For WMoS4 (Pm), we look for the biaxial strain in the (001) plane that gives a strain normal to the plane of 1.248 % within 0.200 %, using PBE+D3(BJ) calculations in VASP. The setup permits runs at -2.4, -1.2, +1.2 and +2.4 %. No intermediate or further settings enter the calculation.

We begin with a run at +2.4 %. It gives −2.522 %.

So far the value is too low. We know that a crystal that is stretched in a plane usually gets thinner across it. The next run therefore uses +1.2 % and returns −1.396 %.

The last two runs define a line that meets the target at roughly −1.6 %. We take the nearest setting, −1.2 %, and get 1.198 %.

This lies within the tolerance, and the search ends after three runs.